This section finds the biaxial strain in the (0001) plane giving InBP2 (R3m) a volume per atom of 18.543 Å³, within 0.060 Å³, using PET-MAD-S 1.6 calculations in UPET 0.3.1. The permitted settings are -2, -1, 0, +1 and +2 %. No other values can be requested.

The first run, at 0 %, gives 18.195 Å³. +1 % is chosen next. The value so far is too low, and stretching a crystal usually gives it more volume. The run with +1 % gives 18.428 Å³.

The change was in the right direction but short of the target. At +2 %, the result is 18.716 Å³. The search ends without a match. The target 18.543 Å³ lies between the results for the adjacent settings +1 % and +2 %, and both are outside the tolerance. +1 % comes closest (18.428 Å³). A straight line between the two results gives about +1.4 %.

Table of runs, in the order performed:

| strain (%) | volume per atom (Å³) |
|---|---|
| 0 | 18.195 |
| 1 | 18.428 |
| 2 | 18.716 |